From 13 crystals of two elements, a crystal is to be identified whose mean nearest-neighbour distance is 1.939 Å, within 0.030 Å. The mean nearest-neighbour distance is obtained one candidate at a time from r2SCAN calculations in the unnamed plane-wave code. The candidates are listed below together with their known mean atomic mass.

```
candidate   structure  mean atomic mass (u)
AgO          P4_2/mmc                 61.93
CrP         NiAs type                 41.48
Hf2Cu          I4/mmm                140.18
RhSi             Pnma                 65.50
TaSi2          P6_222                 79.04
Ti3Sn      Cu3Au type                 65.58
InSn             C2/m                116.76
AuPt        CsCl type                196.03
TiO2           rutile                 26.62
MgAg3      Cu3Au type                 86.98
NbMo           P4/nmm                 94.43
Si3Ge11            Cm                 63.08
LaS         NiAs type                 85.48
```

The choice is guided by earlier results for crystals of two elements: where the mean atomic mass is higher, the mean nearest-neighbour distance is mostly larger as well.

The first candidate is RhSi, whose mean nearest-neighbour distance comes out as 2.409 Å. Since the value is too high, a candidate with a lower mean atomic mass is chosen, namely TiO2 (26.62 u). The calculation gives 1.948 Å. This crystal is therefore the one sought, and the search ends.